## Picking one of the films with (110) faces by its surface energy

In this exercise we look among 9 films with (110) faces for one with a surface energy of 1.17 J/m², within 0.08 J/m². The surface energy is calculated for one candidate at a time with r2SCAN in VASP.

The table below lists the mean nearest-neighbour distance of every candidate, taken from earlier calculations.

| candidate | crystal structure | film | mean nearest-neighbour distance (Å) |
|---|---|---|---|
| HfTaB2(110) | P4/mmm | 9.3 Å | 2.30 |
| ZrAlMoN3(110) | I4mm | 8.6 Å | 2.04 |
| LaTe(110) | rock salt | 13.6 Å | 3.19 |
| HfSnS4(110) | Imma | 7.8 Å | 2.44 |
| CuAg(110) | P4/nmm | 5.9 Å | 2.53 |
| CaB6(110) | Pm-3m | 11.7 Å | 1.85 |
| Cd3SeS2(110) | Cmc2_1 | 12.6 Å | 2.53 |
| AuSn4(110) | Ccce | 8.6 Å | 2.81 |
| SnTe(110) | rock salt | 11.3 Å | 3.06 |

For films with (110) faces, earlier results suggest that a larger mean nearest-neighbour distance mostly goes with a lower surface energy. This trend helps us decide which candidate to try next. The calculation for HfTaB2(110), our first candidate, yields 2.29 J/m². Too high. A crystal with a larger mean nearest-neighbour distance should bring us closer, so we try AuSn4(110) with 2.81 Å, which gives 0.40 J/m². That falls short of the target, so we move to CuAg(110), which has a smaller mean nearest-neighbour distance of 2.53 Å. The calculation gives 1.22 J/m². This matches the target of 1.17 J/m², so the search stops after three runs.